Finding the biaxial strain in the (0001) plane that gives NbFe2 (P6_3/mmc) the mean nearest-neighbour distance we want

We want the biaxial strain in the (0001) plane at which the mean nearest-neighbour distance of NbFe2 (P6_3/mmc) reaches 2.5374 Å, within 0.0020 Å, and we find it with PET-OMat-S calculations in UPET 0.3.1. We can only run calculations at -1, 0, +1 and +2 %, so those are the settings we have to work with.

Our first try is at 0 %, and it comes out at 2.5169 Å.
Right now we are too low. Here the physics helps: stretching a crystal usually moves its atoms apart. That points us to +2 %, which gives 2.5375 Å.
Close enough: the result sits within the tolerance, so the search ends here.
Reading between the runs, we'd reach exactly 2.5374 Å at about +1.99 %.